# Dependence of the minimum direct gap of NaMnBi (P4/nmm) on biaxial strain in the (110) plane

The target is a minimum direct gap of 0.959 eV for NaMnBi (P4/nmm), to within 0.007 eV. The setting varied is biaxial strain in the (110) plane, and each run uses r2SCAN in GPAW 26.7.0. The data cover the settings -1.5, -0.75, 0, +0.75 and +1.5 % and no others.

A first calculation at 0 % returns 0.893 eV.

Since one run cannot show the direction, a second is made at −0.75 % after this low value. It returns 0.928 eV.

The last two runs, joined by a straight line, point to roughly −1.41 %. −1.5 % is the closest setting available and yields 0.959 eV.

The search is complete after three runs, since the result lies within the tolerance.

All runs are collected in the following table, in the order carried out.

| strain (%) | minimum direct gap (eV) |
|---|---|
| 0 | 0.893 |
| −0.75 | 0.928 |
| −1.5 | 0.959 |